**Finding the share of In replaced by Sc that gives AlGa4In3As8 (Pm) a chosen band gap**

The band gap of AlGa4In3As8 (Pm) should come to 0.516 eV, within 0.040 eV. The question is which share of In replaced by Sc achieves this. Runs with r2SCAN in VASP 6.6.1 are used to find out. Settings are fixed in advance. They are 0, 33.3, 66.7 and 100 %, and runs are possible at these only.

The first run is at 100 %. It gives 1.101 eV.

No setting lies past the one used first. That first value was too high. The search can therefore move in one direction only. It moves to 33.3 %, which gives 0.527 eV.

This is within the tolerance. The search ends.